## Searching crystals of space group P-42_1m that contain oxygen for a target Young's modulus

Which of 8 crystals of space group P-42_1m that contain oxygen has a Young's modulus of 150.83 GPa, within 3.00 GPa? We compute the Young's modulus one candidate at a time with r2SCAN in VASP.

Below are the volumes per atom of the candidates, as found in earlier calculations.

| candidate | volume per atom (Å³) |
|---|---|
| HfGeO4 | 10.88 |
| RuWO4 | 10.90 |
| SnSiO4 | 9.84 |
| HfSnO4 | 12.30 |
| GeSnO4 | 10.70 |
| MgSb2O6 | 11.51 |
| MgBi2O6 | 13.11 |
| MgAs2O6 | 9.74 |

For crystals of space group P-42_1m that contain oxygen, earlier results mostly pair a larger volume per atom with a lower Young's modulus, and this guides the search.

1. Starting with GeSnO4, the Young's modulus comes out as 304.37 GPa.
2. Since the value is too high, we pick HfSnO4 with its larger volume per atom (12.30 Å³) and obtain 268.61 GPa.
3. Above the target, hence MgBi2O6 next, whose volume per atom of 13.11 Å³ is larger. Result: 150.74 GPa.

The result is within tolerance, so this is the crystal sought, and the search ends after three runs.